We look for the biaxial strain in the (001) plane at which Li2TiO3 (C2/c) has a density of 3.489 g/cm³ (to within 0.006 g/cm³), using rigid-ion Morse in LAMMPS. Runs can be performed at -2.4, -1.6, -0.8 and 0 %, but not at any intermediate setting.

A first run at 0 % gives 3.409 g/cm³. The value we have is too low, and stretching a crystal usually lowers its density. This places the next run at −1.6 %, which returns 3.492 g/cm³. This is within the tolerance, so the search ends here after two runs.